## Selecting one of the crystals that contain oxygen by its volume per atom

Out of 13 crystals that contain oxygen, I want one whose volume per atom comes to 12.79 Å³ within 0.40 Å³. The calculations use PBE+U in VASP, and I do them for one candidate at a time.

I start from the mean atomic mass, which is available for all candidates:

| candidate | structure | mean atomic mass (u) |
|---|---|---|
| Rb2VO3F | Pnma | 41.3 |
| KLi7Ni2O6 | C2/m | 18.8 |
| Li5Mn2Fe5O12 | C2 | 25.7 |
| Ca3Ni2O5 | Cm | 31.8 |
| Cr2GeO5 | Cmc2_1 | 32.1 |
| LiTiNiO4 | C2/c | 25.4 |
| La3Fe5SiO14 | P3 | 41.2 |
| Rb6MnFeO5 | Cm | 54.1 |
| KGa3NiO6 | P-1 | 36.6 |
| VMn5Ni2O12 | C2/m | 31.8 |
| VTlPO4 | C2/c | 50.0 |
| FeWO4 | P2/c | 50.6 |
| FeCo2As2O9 | I4cm | 33.4 |

Among crystals that contain oxygen, a higher mean atomic mass has mostly gone with a larger volume per atom in earlier results, so I chose the next candidate on that basis.

1. The first candidate is KGa3NiO6, with a volume per atom of 17.36 Å³.
2. That is too high, so the next candidate should have a lower mean atomic mass. I chose LiTiNiO4, whose mean atomic mass is 25.4 u. It gives 10.34 Å³.
3. Since the result is below the target, I picked a crystal with a higher mean atomic mass: VMn5Ni2O12, at 31.8 u. It gives 10.29 Å³.
4. Contrary to the rule, VMn5Ni2O12 ends up further from the target. Mean atomic mass does not decide everything, and the search goes on. Since the result is below the target, I picked a crystal with a higher mean atomic mass: FeCo2As2O9, at 33.4 u. It gives 14.79 Å³.
5. Since the result is above the target, I picked a crystal with a lower mean atomic mass: Cr2GeO5, at 32.1 u. It gives 12.58 Å³.

This crystal meets the criterion, so I stopped after five runs.